Find the pressure for which the volume per atom of Al2O3 (C2/m) is 9.08 Å³, to within 0.02 Å³. The volume per atom comes from PBEsol calculations in SIESTA. The available settings are 0, 2.5, 5 and 7.5 GPa. There are no runs at any other setting.

Starting point: 0 GPa, which gives 9.47 Å³. Current value: too high. The physics says that pressure lowers the volume per atom, so the next setting is 5 GPa, and it yields 9.22 Å³. A straight line through the last two runs reaches the target at about 7.8 GPa. The nearest available setting is 7.5 GPa, which gives 9.08 Å³. That meets the target of 9.08 Å³ within the tolerance, which ends the search.